For La2ScAlO6 (P4/mmm), the question is at which pressure the lattice parameter c reaches 7.6816 Å, within 0.0050 Å. Calculations with PET-OMAD-S in UPET answer it one run at a time. Only the following settings can be computed: 0, 1.5, 3 and 6 GPa.

A first calculation at 3 GPa yields 7.7313 Å.

It is known that pressure usually shortens the lattice parameters. Because the result obtained so far is too high, the next run uses 6 GPa, and it yields 7.6848 Å.

The value now falls within the accepted range around the target, so the search is complete after two runs.